At which thickness of a film with (001) faces does the mean nearest-neighbour distance of LiGaO2 (I4_1/amd) reach 1.9957 Å, to within 0.0010 Å? Calculations with SevenNet-l3i5 in SevenNet 0.13.0 answer this. The available settings are 4.3, 6.4, 8.5 and 10.7 Å, and no others.

At 4.3 Å, the first calculation gives 2.0113 Å. 6.4 Å comes next and gives 1.9961 Å. The opening run, made at the end of the range, came out too high, which left only one direction to search. That is within the tolerance, so the search ends here.